# Crystals that contain vanadium: looking for a chosen density

The aim is a crystal with a density of 5.344 g/cm³, within 0.100 g/cm³, chosen from 11 crystals that contain vanadium. Candidates are calculated one by one with HSE06 in the unnamed code.

The following table gives the mean atomic mass of the candidates, which is known beforehand.

| candidate | structure | mean atomic mass (u) |
|---|---|---|
| Ti2VC3 | P-3m1 | 30.45 |
| V3Sn | Pm-3n | 67.88 |
| V6CoRh | Pm-3 | 58.44 |
| ZrV2 | cubic Laves | 64.37 |
| V2Zn5Pt | C222 | 77.98 |
| V12AlSn3 | Fm-3 | 62.15 |
| V5Ir | Cmmm | 74.49 |
| V3Mo | P4/mmm | 62.19 |
| TaVSi | P4/nmm | 86.66 |
| V5Au | Cmmm | 75.28 |
| VPt | Pmma | 123.01 |

For crystals that contain vanadium, I know from earlier results that the density mostly rises with the mean atomic mass. Where I need a higher density, I pick a candidate whose mean atomic mass is higher.

1. Starting with ZrV2, I get 6.629 g/cm³.
2. Since the value lies above the target, I choose a crystal with a lower mean atomic mass. This is V6CoRh (58.44 u), which gives 7.683 g/cm³.
3. With V6CoRh the value went the wrong way, contrary to the rule of thumb. Clearly the mean atomic mass does not decide everything, and the search continues. Since the value lies above the target, I choose a crystal with a lower mean atomic mass. This is Ti2VC3 (30.45 u), which gives 5.327 g/cm³.

That meets the target 5.344 g/cm³ within the tolerance, so the search ends with this crystal.